### ScZrNi3Ru3 (P-4m2): finding the pressure that gives the wanted mean nearest-neighbour distance

We look for the pressure at which the mean nearest-neighbour distance of ScZrNi3Ru3 (P-4m2) reaches 2.616 Å, within 0.002 Å, and answer this with PBEsol calculations in GPAW. At present the workflow accepts just the settings 0, 2.5, 5 and 7.5 GPa.

At 0 GPa, the first calculation yields 2.648 Å. The last run leaves the value too high. It is known that pressure usually brings the atoms closer together. Accordingly, the next run takes 2.5 GPa, giving 2.637 Å. By a linear estimate, the target lies at about 7.3 GPa. The run at 7.5 GPa, the nearest available setting, gives 2.616 Å. That meets the tolerance, and the search for 2.616 Å ends here.